# Selecting one of the crystals that contain sulfur by its density

The aim of this search is a density of 4.00 g/cm³ within 0.10 g/cm³ among 11 crystals that contain sulfur. The density of each candidate was calculated individually with optB88-vdW in VASP 6.6.1.

The following table lists the mean atomic mass of each candidate, which was known before the search.

\begin{tabular}{lrr}
\hline
candidate & structure & mean atomic mass (u) \\
\hline
MoSeS & P3m1 & 68.99 \\
ZnBeS2 & Pmc2\_1 & 34.63 \\
AlWS4 & Cmmm & 56.51 \\
Ga4TeSeS2 & P3m1 & 68.70 \\
Hf2SO & P-6m2 & 101.26 \\
GeSnS4 & P2/m & 53.26 \\
ZnS & P6\_3mc & 48.72 \\
MgS & rock salt & 28.18 \\
NaLuS2 & R-3m & 65.52 \\
MgZnS2 & P4/mmm & 38.45 \\
Ge2BiSbS5 & P3m1 & 70.70 \\
\hline
\end{tabular}

Among crystals that contain sulfur, a higher mean atomic mass has mostly gone with a higher density in earlier results, and I chose candidates accordingly. The first candidate is Ge2BiSbS5, whose density comes out as 5.01 g/cm³. The value is above the target. Moving to a lower mean atomic mass, I calculated NaLuS2, whose mean atomic mass is 65.52 u, and found 5.04 g/cm³. Contrary to expectation, NaLuS2 ends up further from the target, a reminder that the mean atomic mass is not all that counts. I continued from this point. Since the result exceeds the target, the next candidate has a lower mean atomic mass. I took AlWS4 (56.51 u) and obtained 4.89 g/cm³. To bring the result down, I turned to GeSnS4, which has a lower mean atomic mass of 53.26 u. Its result is 4.05 g/cm³. With this result, the crystal meets the target value 4.00 g/cm³, and no further candidates were needed.